We search 13 crystals that contain chlorine for an elastic constant C33 of 67.36 GPa, allowing 5.00 GPa either way. One candidate at a time, the elastic constant C33 is calculated with PET-OMAD-S in UPET 0.3.1.

For each candidate, the mean nearest-neighbour distance is already known from earlier calculations. The values are collected in the following table.

| candidate | mean nearest-neighbour distance (Å) |
|---|---|
| Cs5Br4Cl (I4/m) | 3.5151 |
| Na2HgCl3 (P-3m1) | 2.8410 |
| K2NiCl4 (P4/mmm) | 2.4638 |
| Sr2BN2Cl (R-3m) | 2.0222 |
| LaH2Cl (P6/mmm) | 2.4627 |
| ZnCdAsCl (R3m) | 2.5020 |
| Sn2NCl (R-3m) | 2.6144 |
| Ba2Hf2P3Cl3 (P-6m2) | 2.7196 |
| Mg2Ge2N3Cl3 (R3) | 2.0997 |
| K4PCl (R-3m) | 3.1721 |
| K2HCl (R-3m) | 2.9426 |
| Ca2SbCl (P3m1) | 2.8605 |
| Na5ICl4 (P4/mmm) | 2.9127 |

For crystals that contain chlorine, earlier results point to an opposite trend: a larger mean nearest-neighbour distance mostly means a lower elastic constant C33. That trend guides our choice.

First up is LaH2Cl. Its elastic constant C33 is 171.43 GPa. The value lies above the target, so we turn to K4PCl, whose mean nearest-neighbour distance of 3.1721 Å is larger. It comes out at 9.56 GPa. A linear estimate from the last two results suggests a mean nearest-neighbour distance of roughly 2.9188 Å. Na5ICl4, with 2.9127 Å, is the nearest candidate left, and its result is 67.90 GPa. Na5ICl4 comes out at 67.90 GPa, which meets the target, so we can stop here after three runs.